We look for the pressure at which TaAl3 (I4/mmm) has a density of 7.678 g/cm³. A deviation of up to 0.030 g/cm³ is accepted. Each run is a PBEsol calculation with Quantum ESPRESSO 7.5. Runs can be done at 0, 4, 8 and 16 GPa and nowhere else. Any answer has to come from one of these settings.

The search begins at 4 GPa, with a result of 7.184 g/cm³. The last result is too low. The relevant physics is that pressure raises the density. 8 GPa lies on the side this suggests. Its result is 7.362 g/cm³. A linear estimate from the last two points puts the target near 15.1 GPa. We run 16 GPa, the closest setting. It gives 7.688 g/cm³. This matches 7.678 g/cm³ within the tolerance. No further runs are needed.